Here the question is which of 14 crystals that contain cadmium gives a band gap of 3.5 eV. A deviation of 0.1 eV is allowed. The band gap is calculated candidate by candidate, using HSE06@PBE in GPAW. The geometries were not relaxed in this step. They had been relaxed with PBE before. No calculation is needed for the mean atomic mass. It is known for every candidate, as listed.

```
candidate     structure  mean atomic mass (u)
ZnCdSn2O6            R3                 51.12
Cd3SeS2            P3m1                 80.05
ZnCd2S3            Imm2                 64.40
K6CdTe4          P6_3mc                 77.95
AlInCdO4            R3m                 45.46
Cd2SeS            F-43m                 83.96
MgCdSn2O6            Cm                 47.01
ZnCdRh4O8         F-43m                 51.24
CdHSCl           P6_3mc                 45.23
MgCd5Te3Se2S         Cm                 96.60
Rb2CdHgF6         Fm-3m                 59.79
Mg3Cd5Te8            Pm                103.49
MgCd2SnO4          Amm2                 53.98
ZnCdTeSe          I-4m2                 96.09
```

For crystals that contain cadmium, earlier results link two properties. When the mean atomic mass is higher, the band gap is mostly smaller. The search follows this trend.

ZnCdTeSe is calculated first. The result is 1.0 eV.

That is too low. So the next crystal should have a lower mean atomic mass. The choice is CdHSCl, with a mean atomic mass of 45.23 u. It gives 3.5 eV.

The search ends here. This crystal is the one sought.